## Which of the films that contain germanium has the wanted electron affinity?

Using GPAW 26.7.0 with WC, candidates from 12 films that contain germanium are calculated one by one until the electron affinity matches 4.018 eV within 0.100 eV. The crystal structures were relaxed beforehand with PBEsol, a different method from the one used for these values. Known from earlier calculations, the band gap of each candidate is given in the following table.

| candidate | crystal structure | film | band gap (eV) |
|---|---|---|---|
| SiGe(110) | zinc blende | 5.9 Å, H-capped | 1.548 |
| SiGeN2O(100) | P2_1 | 9.6 Å | 2.956 |
| Ge3TeSeS(11-20) | P3m1 | 7.9 Å | 0.764 |
| Ge4Cl(111) | – | 13 Å, H-capped, Cl at the surface | 0.212 |
| Ge4F(111) | – | 13 Å, H-capped, F at the surface | 0.189 |
| Si2GeN4(010) | P2_1/m | 4.4 Å | 0.675 |
| SnGeSiC(11-20) | P3m1 | 7.4 Å | 0.261 |
| Ge4Br(111) | – | 13 Å, H-capped, Br at the surface | 0.173 |
| Ge4H(111) | – | 13 Å, H-capped, H at the surface | 0.348 |
| HfGeO4(100) | I-4m2 | 7.7 Å | 2.746 |
| Ge2PbSe3(001) | – | 9 Å, Ge at the surface | 0.605 |
| GeSnO4(010) | Cmmm | 13.1 Å | 0.847 |

For films that contain germanium, the band gap and the electron affinity mostly move in opposite directions in earlier results, with a larger band gap going with a smaller electron affinity. The choice below follows this.

First, Ge4F(111) is calculated, giving 6.702 eV.

The result is too high, so the search moves to a larger band gap. For HfGeO4(100), with 2.746 eV, the value is 3.935 eV.

HfGeO4(100) meets the target of 4.018 eV with 3.935 eV, after two runs.